# Which strain along [001] under uniaxial stress gives V2ZnO6 (C2/m) the volume per atom we want

Using SevenNet-0+D3(BJ) in SevenNet, we look for the strain along [001] under uniaxial stress at which V2ZnO6 (C2/m) reaches a volume per atom of 11.58 Å³, allowing 0.02 Å³ either way. Only a fixed set of settings is available for runs, namely -2, -1, 0, +1 and +2 %.

The first run, at 0 %, gives 11.29 Å³. We know that stretching a crystal usually gives it more volume. With the current value too low, that points toward +1 %, which comes out at 11.43 Å³.

Drawing a straight line through the last two results puts the target near +2.1 %. We run the closest setting, +2 %, and get 11.57 Å³. That lands within the tolerance, so we are done after three runs.